**Searching crystals that contain titanium for a chosen elastic constant C11**

The question: which of 13 crystals that contain titanium has an elastic constant C11 of 121.0 GPa, within 10.0 GPa? The elastic constant C11 is calculated with PET-MAD-S 1.6 in UPET 0.3.1, for one candidate at a time. Earlier calculations give the formation energy of each candidate. They are listed below.

| candidate | formation energy (eV/atom) |
|---|---|
| ScTiCN (R3m) | −1.502 |
| Ti2VCN2 (P3m1) | −1.495 |
| Ti4Ge3C (P-43m) | 0.153 |
| TiNb2MoN4 (P3m1) | −1.198 |
| ZrHfTi2N4 (R-3m) | −1.937 |
| TiCu4Pt (F-43m) | −0.310 |
| Ti3Nb2Al11 (P4mm) | −0.424 |
| SrTiZn6Ge3 (P-6) | −0.216 |
| TiWN (P4/nmm) | −0.379 |
| Zr3Hf3TiN7 (I4mm) | −1.927 |
| TiZn (CsCl type) | −0.230 |
| TiNbRu2 (P4/mmm) | −0.547 |
| TiNb2CN2 (I4/mmm) | −1.238 |

Earlier work on crystals that contain titanium helps here. In those crystals, the elastic constant C11 mostly falls as the formation energy rises. So we pick candidates accordingly.

Start with ScTiCN. The calculated elastic constant C11 is 448.9 GPa.

That is too high. So we pick a crystal with a higher formation energy: Ti4Ge3C, whose formation energy is 0.153 eV/atom. It gives 75.2 GPa.

A straight line through the last two results puts the target at a formation energy of about −0.050 eV/atom. Of the candidates left, SrTiZn6Ge3 comes nearest, at −0.216 eV/atom, and it gave 123.1 GPa.

So this crystal is the one sought. We stop here.